Determination of the share of As replaced by P that gives Al2In3As5 (Imm2) a specified band gap

The question considered here is the share of As replaced by P at which Al2In3As5 (Imm2) attains a band gap of 1.089 eV, with a tolerance of 0.050 eV. Calculations with PBE, carried out in GPAW, are used to answer it. Calculations are available only at 0, 20, 60, 80 and 100 %.

Initially, a run is made at 20 %. It returns 0.447 eV. The value is too low, and one run alone does not indicate the direction of change. A second run at 0 % is therefore made, giving 0.168 eV. A straight line through the last two runs reaches the target at about 66 %. The nearest available setting lies at 60 %, where the result is 0.767 eV.

The last two results, joined by a straight line, point to about 92 %. The nearest available setting is used, at 100 %, and gives 1.180 eV. Since the runs at 60 % and 100 % bracket the target, a setting between them is taken next. At 80 % the value is 1.067 eV. The value is thus close enough to the target of 1.089 eV, and the search concludes.